### Identification of a crystal with a given minimum direct gap from among crystals that contain tungsten

From 11 crystals that contain tungsten, a crystal is to be identified whose minimum direct gap is 1.116 eV, within 0.020 eV. The minimum direct gap is obtained one candidate at a time from PBE+D3(BJ) calculations in VASP.

Earlier calculations give the following values of mean nearest-neighbour distance for the candidates.

| candidate | structure | mean nearest-neighbour distance (Å) |
|---|---|---|
| W2TeS3 | Imm2 | 2.458 |
| CrWO6 | Pm | 1.689 |
| WMoTe3S | Cm | 2.562 |
| WMoSe2S2 | P-3m1 | 2.448 |
| WMoTe3Se | P3m1 | 2.660 |
| W4TeSe7 | Pm | 2.551 |
| WMoTe2Se2 | Pm | 2.612 |
| WSe2 | P6_3/mmc | 2.536 |
| W3MoS8 | Imm2 | 2.404 |
| WMo2Se2S4 | Cm | 2.426 |
| W3MoTeS7 | Cm | 2.426 |

The choice is guided by earlier results for crystals that contain tungsten: where the mean nearest-neighbour distance is larger, the minimum direct gap mostly takes a smaller value.

The search begins with W3MoS8. Its minimum direct gap is calculated to be 1.518 eV. The result lies above the target. The next choice is therefore WMoTe2Se2, whose mean nearest-neighbour distance of 2.612 Å is larger. Its result is 1.120 eV. This crystal is therefore the one sought, and the search ends.